Pressure needed for a given volume per atom in Ti6GaPb (P-6m2)

Target: a volume per atom of 17.225 Å³ ± 0.060 Å³ for Ti6GaPb (P-6m2). Setting varied: pressure. Method: PET-MAD-S 1.6, run in UPET. Runs are possible only at the following settings: 0, 2, 4 and 8 GPa.

At 0 GPa the first run gives 17.523 Å³. The result so far is too high. As pressure lowers the volume per atom, the search moves to 4 GPa, which yields 16.948 Å³. The last two runs give a linear estimate of about 2.1 GPa. At 2 GPa, the nearest available setting, the result is 17.237 Å³. This lies within the tolerance of the target, so no further run is needed. Total: three runs.

Every run made so far is collected below, earliest first.

```
pressure (GPa)  volume per atom (Å³)
0                             17.523
4                             16.948
2                             17.237
```